Choosing the strain along [010] under uniaxial stress that gives TaRe (Cmmm) a wanted density

For TaRe (Cmmm), where does the density hit 18.49 g/cm³, to within 0.01 g/cm³, as we vary the strain along [010] under uniaxial stress? We find out with PET-OMat-S in UPET 0.3.1. We're limited here, because the only settings available for a run are -0.5, 0, +0.5 and +1 %.

Beginning at 0 %, the result is 18.54 g/cm³.

The value so far is too high, and since stretching a crystal usually lowers its density, the next setting to try is +0.5 %, which gives 18.50 g/cm³.

That is within the tolerance of the target, so the search stops here.